We look for a volume per atom of 34.35 Å³, within 0.90 Å³, among 15 crystals of four elements. Each candidate gets its own MACE-MPA-0 calculation in MACE 0.3.16.

Each candidate's mean atomic mass is already available. The table shows it:

| candidate | structure | mean atomic mass (u) |
|---|---|---|
| RbPb2IO6 | Fm-3m | 72 |
| Na4Mg2SeS3 | Fmm2 | 32 |
| MnSiCO | Cm | 28 |
| Hf2NbVO8 | I-4 | 52 |
| NaMgAlSe3 | C2/c | 52 |
| Cs2AuSbI6 | P4/mmm | 135 |
| Hf2TiNbS8 | Cmm2 | 63 |
| TiMo3C2N2 | P3m1 | 48 |
| Ni2PdPtSi4 | Pm | 66 |
| BaSc2HfO6 | R32 | 50 |
| Ga3SbAsP | Imm2 | 73 |
| Ni2PdRuGe4 | Pm | 77 |
| Mg2InPO2 | I4/mmm | 38 |
| La2GaNi8Cu | P-6m2 | 73 |
| MgZnHg2Te4 | Pmm2 | 125 |

For crystals of four elements, mean atomic mass and volume per atom mostly rise together in earlier results. A higher mean atomic mass thus points to a larger volume per atom. This rule is limited to crystals of four elements.

First comes RbPb2IO6. The calculated volume per atom is 17.35 Å³.

This is too low. The next candidate should have a higher mean atomic mass. MgZnHg2Te4, at 125 u, gives 34.60 Å³.

Its result lies within the tolerance of the target value, 34.35 Å³. This crystal is the one sought.